**Tuning the density of Th5Sb3 (P6_3/mcm) by pressure**

Target: a density of 11.242 g/cm³ for Th5Sb3 (P6_3/mcm), within 0.040 g/cm³. Parameter: pressure. Method: PBEsol in the unnamed code. Calculations are available only at the following settings: 0, 2, 4 and 8 GPa.

The first run, at 0 GPa, gives 10.755 g/cm³. Given that the present value is too low and that pressure raises the density, the appropriate next setting is 4 GPa. It gives 11.233 g/cm³. This is within the tolerance, and the search ends.